The target is a band gap of 4.771 eV for ZrSi2O6 (C222), to within 0.010 eV. Runs with PBE in GPAW at different values of the biaxial strain in the (001) plane are used to locate it. The available settings for this search are 0, +1.5, +3 and +4.5 %, so the answer has to be taken from these alone.

At 0 %, the starting point, the result is 5.053 eV. The starting setting was at one end of the range, and the value it produced is too high. This leaves only settings on one side to try. We therefore continue with +1.5 %, which yields 5.017 eV. Since the result is closer but still short of the target, we continue to +3 %, which yields 4.931 eV. A straight line through the last two runs reaches the target at about +5.8 %. The nearest available setting is +4.5 %, which gives 4.773 eV. This is within the tolerance, and the search ends with four runs in total.